# Finding the pressure that gives TaVO5 (Cmcm) a chosen density

We seek the pressure at which TaVO5 (Cmcm) has a density of 4.748 g/cm³, to within 0.030 g/cm³, and we use r2SCAN in VASP to find it. Our calculations admit no settings other than 0, 2, 4 and 6 GPa.

The search opens with a run at 6 GPa. It yields 5.045 g/cm³. The value so far is too high. Since pressure raises the density, the next run moves to 4 GPa, which gives 4.928 g/cm³.

Drawing a straight line through the last two results, we expect the target at about 0.9 GPa. The nearest setting we can use is 0 GPa, which yields 4.665 g/cm³. A straight line through the last two runs reaches the target at about 1.3 GPa. The nearest available setting is 2 GPa, and it gives 4.800 g/cm³. Both 0 GPa and 2 GPa, two adjacent settings, miss the tolerance, although their results enclose the target 4.748 g/cm³. The best available choice is 2 GPa, with 4.800 g/cm³. Linear interpolation between the two results gives about 1.2 GPa as the point where the target lies.